Task: find which of 11 crystals of space group Cm has a mean nearest-neighbour distance of 2.18 Å within 0.04 Å, calculating the mean nearest-neighbour distance with PET-MAD-S 1.6 in UPET 0.3.1 for one candidate at a time. Each candidate's mean atomic mass is known beforehand and given below.

```
candidate     mean atomic mass (u)
La2Ga3Ir2Sb3                   124
InAg3                          110
B2AsN                           28
Al2GaN3                         28
Ga5AsP2N2                       51
Al4SbAsP2                       46
Hg6Te5Se                       160
Zr3Ti3C2N4                      41
TaWCN                           98
Al2GaSb2As                      74
GeSnBi2Te5                     139
```

In earlier results for crystals of space group Cm, mean atomic masses and mean nearest-neighbour distances mostly rise together, a higher mean atomic mass going with a larger mean nearest-neighbour distance. This guides the choice.

Al4SbAsP2 comes first and yields 2.43 Å. Above the target, so a lower mean atomic mass is needed: B2AsN, at 28 u, gives 1.72 Å. By a straight line through the last two results, the target lies at a mean atomic mass of about 40 u, so Zr3Ti3C2N4 (41 u) is next: 2.19 Å. This is the crystal sought. The search took three runs.